It is to be determined at which share of Si replaced by In the lattice parameter c of HfTi3Si8 (Amm2) is 13.94 Å, with a tolerance of 0.01 Å. PET-MAD-S 1.6 calculations in UPET 0.3.1 are used for this. Only the settings 0, 4.17, 6.25 and 12.5 % are available for the runs.

A first run was made at 4.17 %, giving 13.91 Å. A second run at 6.25 % was needed, because the value was too low and one run alone gives no direction. It yielded 13.94 Å. This agrees with the target of 13.94 Å within the tolerance. The search is therefore completed, after two runs.